Among 12 crystals of two elements, we searched for one with a maximum zone-centre phonon frequency without LO shift of 638.2 cm⁻¹, within 30.0 cm⁻¹, calculating the maximum zone-centre phonon frequency without LO shift with r2SCAN in the unnamed code for one candidate at a time.

The following table lists the candidates together with their volume per atom, taken from earlier calculations.

| candidate | volume per atom (Å³) |
|---|---|
| Al2Os (I4/mmm) | 13.80 |
| InN (Pa-3) | 14.49 |
| MgS (rock salt) | 17.61 |
| V3W (Fm-3m) | 13.88 |
| SiO2 (rutile) | 7.79 |
| Al2Cu (I4/mcm) | 14.39 |
| Si3Ge5 (P3m1) | 21.65 |
| ZrH2 (I4/mmm) | 9.16 |
| Ti2N (I4_1/amd) | 12.58 |
| Th2Cu (I4/mcm) | 25.47 |
| ZnSe (rock salt) | 18.78 |
| VC (rock salt) | 8.90 |

Candidates were chosen according to earlier findings for crystals of two elements, in which a larger volume per atom mostly accompanied a lower maximum zone-centre phonon frequency without LO shift.

1. First, 137.3 cm⁻¹ was obtained for Th2Cu.
2. The value lay below the target, and the search moved to a smaller volume per atom. The candidate MgS, with a volume per atom of 17.61 Å³, gave 237.1 cm⁻¹.
3. The result fell short of the target, so a candidate with a smaller volume per atom was calculated next. For Al2Os, with 13.80 Å³, the result was 472.5 cm⁻¹.
4. A linear estimate from the last two results indicated a volume per atom of about 11.12 Å³. The nearest remaining candidate, Ti2N (12.58 Å³), yielded 633.6 cm⁻¹.

The result met the target of 638.2 cm⁻¹ within the tolerance, and this crystal was taken as the one sought.